The goal is the pressure that brings the maximum zone-centre phonon frequency without LO shift of HfO2 (rutile) to 840.3 cm⁻¹, with a tolerance of 3.0 cm⁻¹. The runs use PBE in VASP. Only the settings 0, 3, 6 and 12 GPa are available for runs.

The first run, at 0 GPa, gives 777.5 cm⁻¹. The first run uses a setting at the end of the available range and gives a value that is too low. Only settings on one side remain, so the next run uses 6 GPa, which gives 809.6 cm⁻¹. The last two runs, joined by a straight line, point to roughly 11.7 GPa. At 12 GPa, the nearest available setting, the result is 839.0 cm⁻¹. That is within the tolerance, which ends the search after three runs.

The table below lists all runs described above in the order in which they were made.

| pressure (GPa) | max. phonon at Γ, no LO shift (cm⁻¹) |
|---|---|
| 0 | 777.5 |
| 6 | 809.6 |
| 12 | 839.0 |